Target: a c-axis Drude plasma energy of 6.961 eV, within 0.100 eV. Candidates: 10 crystals that contain rhodium. Each is calculated in turn with r2SCAN, using the unnamed plane-wave code. Known Fermi velocities of the candidates, from earlier calculations:

```
candidate         mean Fermi velocity (×10⁵ m/s)
Cu2PtRh (I4/mmm)                             2.5
TaCo2Rh (P4/mmm)                             3.6
TiAl2Rh (P4/mmm)                             4.0
AuRhSn2 (P-3m1)                              8.7
Ag2RhIr (P3m1)                               4.1
CuRh (P-3m1)                                 3.5
NbRh (P4/mmm)                                6.4
RhIr (R-3m)                                  6.3
Al2RhIr (P4/mmm)                             4.8
PtRhRu2 (P4mm)                               5.0
```

For crystals that contain rhodium, a higher Fermi velocity has mostly gone with a higher c-axis Drude plasma energy in earlier results, and the choice follows this.

For CuRh, the first candidate, the c-axis Drude plasma energy is 5.773 eV.

Too low, so next a crystal with a higher Fermi velocity: Al2RhIr, at 4.8 ×10⁵ m/s. It gives 4.448 eV.

Against the rule of thumb, the result for Al2RhIr lies further from the target. Fermi velocity alone does not decide the outcome, and the search goes on. To raise the result, the next crystal has a higher Fermi velocity: NbRh, 6.4 ×10⁵ m/s, giving 7.787 eV.

Linear estimate from the last two results: Fermi velocity about 6.0 ×10⁵ m/s. The nearest remaining candidate, RhIr at 6.3 ×10⁵ m/s, gives 9.672 eV.

RhIr does not follow the guide, as its result moved away from the target. So more than Fermi velocity matters, and the search continues. To lower the result, the next crystal has a lower Fermi velocity: PtRhRu2, 5.0 ×10⁵ m/s, giving 6.924 eV.

This crystal meets the target 6.961 eV, and the search ends.